**Finding the biaxial strain in the (001) plane that gives Cd4Te2SeS (Pm) the wanted strain normal to the plane**

Goal: find the biaxial strain in the (001) plane at which the strain normal to the plane of Cd4Te2SeS (Pm) reaches -1.2 %, within 0.3 %. Calculations with r2SCAN in VASP answer this. Runs are possible only at -2.4, -1.2, +1.2 and +2.4 %.

A first calculation at +2.4 % yields -2.5 %. Next run: -1.2 %, chosen because the value is too low and a crystal that is stretched in a plane usually gets thinner across it. It gives 1.3 %. By a straight line through the last two points, the target lies at about +1.2 %. The run at +1.2 %, the closest setting available, gives -1.3 %. The search ends with this run, as the result lies within the tolerance.

Table of these runs, chronological:

| strain (%) | normal strain (%) |
|---|---|
| 2.4 | -2.5 |
| -1.2 | 1.3 |
| 1.2 | -1.3 |